Adjusting share of N replaced by C to reach a chosen gap between filled and empty levels in Ta3NbN4O4 (Cm)

Goal: a gap between filled and empty levels of 0.25 eV (within 0.03 eV) for Ta3NbN4O4 (Cm), to be reached by adjusting the share of N replaced by C. All runs used PBE in VASP 6.6.1. Only the settings 0, 8.33, 12.5 and 25 % were available for runs.

First run at 0 %: 2.01 eV. The first run had used a setting at one end of the range, and its result was too high. Only settings on one side were left, so 12.5 % came next. It gave 0.18 eV.

The results at 0 % and 12.5 % lay on either side of the target. A run at 8.33 %, between the two, gave 0.26 eV. This result was close enough to the target of 0.25 eV, within the tolerance, and the search was finished.